Calculations with rigid-ion Morse in LAMMPS 22 Jul 2025 are used to determine the strain along [100] under uniaxial stress at which SiGeSn2O8 (Pmmm) reaches a uniaxial stress of 4.1 GPa, allowing a deviation of 0.5 GPa. Calculations are available only at -1.6, -0.8, +0.8 and +1.6 %, so the answer can be given only in terms of these settings.

The first setting tried is -0.8 %, which gives -3.0 GPa. The value obtained so far is too low, and since more stretching needs more tensile stress, the next run was placed at +1.6 %, which gave 5.5 GPa. With the target lying between the values found at -0.8 % and +1.6 %, the search continues at +0.8 %, between these two settings, where the result is 2.8 GPa. The search ends without a setting that meets the tolerance. The target of 4.1 GPa lies between the results at the neighbouring settings +0.8 % and +1.6 %, yet neither comes close enough, the nearer being +0.8 % with 2.8 GPa. A straight line between the two results would reach the target at about +1.19 %.